At which biaxial strain in the (0001) plane does Si4Sn (R3m) reach a density of 3.305 g/cm³, within 0.008 g/cm³? We answer that by running r2SCAN calculations in the unnamed code. Keep in mind that the choices are -0.75, 0, +0.75 and +1.5 %. We can't do a run at any other setting.

At 0 %, the result is 3.362 g/cm³.

We know that stretching a crystal usually lowers its density. With the current value too high, the sensible next step is +0.75 %, and that gives 3.322 g/cm³.

We're getting closer, but we need to go further. At +1.5 % we get 3.283 g/cm³.

The target of 3.305 g/cm³ lies between the results for +0.75 % and +1.5 %, which are neighbouring settings, but neither one is within the tolerance. The closer of the two is +0.75 %, at 3.322 g/cm³. A straight line between the two results would hit the target at about +1.08 %.